# Biaxial strain in its plane as a control on the band gap of BiSbTe2Se (single layer)

The aim here is to find the biaxial strain in its plane at which BiSbTe2Se (single layer) attains a band gap of 0.367 eV, to within 0.020 eV. The band gap is computed with PBE in VASP. It should be kept in mind that the calculations were restricted to 0, +1, +2 and +4 %.

The search opens with a run at 0 %, which gives 0.713 eV. A value that is too high at the very end of the range leaves only one direction open. The search accordingly moves to +2 %, where the result is 0.534 eV.

A straight line through the last two runs reaches the target at about +3.9 %. The nearest available setting is +4 %, which gives 0.358 eV. This meets the target of 0.367 eV within the tolerance, which concludes the search after three runs.